Here is how I searched 9 crystals of space group C2/m for a maximum zone-centre phonon frequency without LO shift of 734.1 cm⁻¹, within 20.0 cm⁻¹. The runs used MACE-MPA-0 in MACE, one candidate at a time. These are the mean nearest-neighbour distances from earlier calculations, one per candidate.

| candidate | mean nearest-neighbour distance (Å) |
|---|---|
| Ti5NbN6 | 2.097 |
| TaNbAl6 | 2.668 |
| Sc3Al2BN6 | 1.838 |
| Zr2TiTaO8 | 2.025 |
| Ca4CSI2 | 2.766 |
| LiCu7O4 | 1.851 |
| HfTi2RuO8 | 1.989 |
| Mg4HfSnO8 | 2.044 |
| HfVSn2S8 | 2.476 |

The choice follows a trend seen for crystals of space group C2/m: where the mean nearest-neighbour distance is larger, the maximum zone-centre phonon frequency without LO shift is mostly lower. The first candidate was TaNbAl6. Its maximum zone-centre phonon frequency without LO shift came out at 370.9 cm⁻¹. Too low. Next was Ti5NbN6, with a smaller mean nearest-neighbour distance of 2.097 Å. The result was 580.7 cm⁻¹. The value was too low, so the next candidate needed a smaller mean nearest-neighbour distance. LiCu7O4 has 1.851 Å. Its result was 723.4 cm⁻¹. That matches 734.1 cm⁻¹ within the tolerance. This is the one. It took three runs.